A density of states near the Fermi level of 0.700 states/eV per atom, within 0.030 states/eV per atom, is the target. The 17 candidates are films that contain molybdenum, and each is calculated individually with LDA in VASP.

The mean nearest-neighbour distance of each candidate is known from earlier calculations. The following table lists these values.

```
candidate,crystal structure,film,mean nearest-neighbour distance (Å)
Ti3MoN2(100),Imm2,8.2 Å,1.998
MoN(11-20),P6_3/mmc,7.1 Å,2.078
ZrMo2N3(10-10),P6_322,4.3 Å,2.052
MoSi2(001),–,"8 Å, Si at the surface",2.514
WMoN2(100),Pnnm,7.3 Å,2.090
Li3AlMo2O6(100),C2/m,13.5 Å,1.932
MoP(11-20),WC type,4.8 Å,2.388
MoSnO4(100),Cmmm,13.2 Å,1.988
MoSiGe(110),I4mm,6.8 Å,2.553
WMo4(110),I4/m,9.9 Å,2.610
W3Mo(010),Cmmm,4.4 Å,2.574
W3Mo3Si2Ge4(10-10),–,"8 Å, Si at the surface",2.485
Mo3AsP2(10-10),–,"8 Å, As at the surface",2.380
NbWMo(010),Fmm2,6.7 Å,2.696
PtIrMo2(001),–,"10 Å, Ir at the surface",2.651
TaMo4(010),Fmmm,8.9 Å,2.664
W2MoSi5Ge(010),Fmm2,20.4 Å,2.550
```

Within films that contain molybdenum, earlier results show a trend. Those whose mean nearest-neighbour distance is larger mostly have a density of states near the Fermi level that is higher. This trend guides which candidate is taken next.

W2MoSi5Ge(010) is calculated first. The result is 0.348 states/eV per atom.

Being below the target, this calls for a candidate with a larger mean nearest-neighbour distance. NbWMo(010), at 2.696 Å, gives 1.031 states/eV per atom.

A straight line through the last two results puts the target at a mean nearest-neighbour distance of about 2.625 Å. Of the crystals left, WMo4(110) comes nearest (2.610 Å) and gives 0.742 states/eV per atom.

A straight line through the last two points indicates a mean nearest-neighbour distance of about 2.598 Å, and W3Mo(010), whose mean nearest-neighbour distance of 2.574 Å is the nearest among the rest, returns 1.008 states/eV per atom.

The rule of thumb fails for W3Mo(010), whose result moved away from the target. The mean nearest-neighbour distance does not determine everything. Since the result lies above the target, a crystal with a smaller mean nearest-neighbour distance is taken next: MoSiGe(110), at 2.553 Å, which gives 0.705 states/eV per atom.

This crystal is therefore the one that was sought.